Calculations with r2SCAN in the unnamed plane-wave code are used to determine the biaxial strain in the (11-20) plane at which the volume per atom of Zn2SiSnO6 (R3) equals 10.079 Å³, within 0.020 Å³. Runs can be performed at 0, +1.2, +2.4 and +3.6 %, and at no other setting.

A first calculation at +3.6 % gives 10.226 Å³. It is known that stretching a crystal usually gives it more volume. As the value was too high, the search moved to +2.4 %, and the result was 10.081 Å³. The result agrees with the target of 10.079 Å³ within the tolerance, so no further runs were made.